At which biaxial strain in the (0001) plane does the mean nearest-neighbour distance of MgZnO2 (R-3m) reach 2.087 Å, within 0.001 Å? Calculations with PET-OMAD-S in UPET 0.3.1 can answer this. Runs were possible at a fixed set of settings only. These were -2.4, -1.6, -0.8 and 0 %.

At −0.8 %, the calculation gives 2.104 Å. The current value is too high. Here the physics helps, since stretching a crystal usually moves its atoms apart. The next setting is therefore −1.6 %. It gives 2.095 Å.

A straight line through the last two runs hits the target at about −2.31 %. The nearest available setting is −2.4 %. It gives 2.087 Å. The value is within the tolerance. No further runs are needed.

Below is a list of every run, from first to last.

| strain (%) | mean nearest-neighbour distance (Å) |
|---|---|
| −0.8 | 2.104 |
| −1.6 | 2.095 |
| −2.4 | 2.087 |